### Selecting one of the crystals of three elements by its effective electron mass

The effective electron mass of 13 crystals of three elements is not yet known. One with 0.86 mₑ, within 0.03 mₑ, is wanted. They are calculated one at a time with WC in SIESTA.

The table below gives the minimum direct gap of each candidate, taken from earlier calculations.

```json
[
  {"candidate": "CaZn3O4", "structure": "Amm2", "minimum direct gap (eV)": 1.3},
  {"candidate": "LaLuO3", "structure": "I4/mcm", "minimum direct gap (eV)": 2.3},
  {"candidate": "SiGeO4", "structure": "I4_1/amd", "minimum direct gap (eV)": 1.6},
  {"candidate": "K4CdBi2", "structure": "R-3m", "minimum direct gap (eV)": 0.5},
  {"candidate": "LuScO3", "structure": "P3m1", "minimum direct gap (eV)": 3.9},
  {"candidate": "Ga5As3P2", "structure": "Imm2", "minimum direct gap (eV)": 0.8},
  {"candidate": "AlCuSe2", "structure": "I-42d", "minimum direct gap (eV)": 1.0},
  {"candidate": "Al5Sb4As", "structure": "R3m", "minimum direct gap (eV)": 0.4},
  {"candidate": "NaAuBr2", "structure": "R-3m", "minimum direct gap (eV)": 1.0},
  {"candidate": "CsCu2F3", "structure": "Cmcm", "minimum direct gap (eV)": 1.1},
  {"candidate": "AlInS3", "structure": "R-3", "minimum direct gap (eV)": 1.5},
  {"candidate": "Ga4N3F3", "structure": "Cm", "minimum direct gap (eV)": 0.8},
  {"candidate": "Cs2PtCl6", "structure": "Fm-3m", "minimum direct gap (eV)": 1.8}
]
```

Earlier results for crystals of three elements show that a larger minimum direct gap mostly goes with a larger effective electron mass. This guides the choice among the candidates. Ga5As3P2 goes first and gives 0.05 mₑ. That is too low. The next candidate has a larger minimum direct gap. It is LaLuO3, at 2.3 eV, and it gives 0.91 mₑ. A straight line through the last two results puts the target at a minimum direct gap of about 2.2 eV. Of the candidates left, Cs2PtCl6 is closest, at 1.8 eV. It gives 0.87 mₑ. This crystal meets the target of 0.86 mₑ. The search stops here.